Goal: find which of 12 crystals of four elements comes to an effective hole mass of 0.627 mₑ, within 0.100 mₑ. I ran RPBE in GPAW 26.7.0, one candidate after another. Before these calculations, the structures had been relaxed with PBEsol. The band gap of each candidate is already known from earlier calculations, and I list it in the table below.

| candidate | band gap (eV) |
|---|---|
| LiIn3As2Se2 (P-4m2) | 0.537 |
| Mg2ZnCdO4 (P3m1) | 1.117 |
| TaNbAl2O8 (Cm) | 3.695 |
| NbAgSO2 (Ima2) | 1.134 |
| Ga2InAsP2 (P3m1) | 0.872 |
| CaZr2PbO6 (Amm2) | 3.318 |
| ScGa3In2N6 (Pm) | 0.648 |
| AlGa2P2N (Imm2) | 0.514 |
| MgPb2SeS2 (P-3m1) | 0.413 |
| ZnBeTeSe (P3m1) | 1.299 |
| Sc2TaNbO8 (Cm) | 3.414 |
| Al3GaIn4P8 (P3m1) | 1.468 |

For crystals of four elements, earlier results point to a pattern: a larger band gap usually comes with a larger effective hole mass. That is what I went by here.

First candidate: Mg2ZnCdO4, with 1.190 mₑ.

To bring the value down I chose ScGa3In2N6, with a smaller band gap (0.648 eV). It gives 0.591 mₑ.

This crystal fits the target within the tolerance, and I stopped the search after two runs.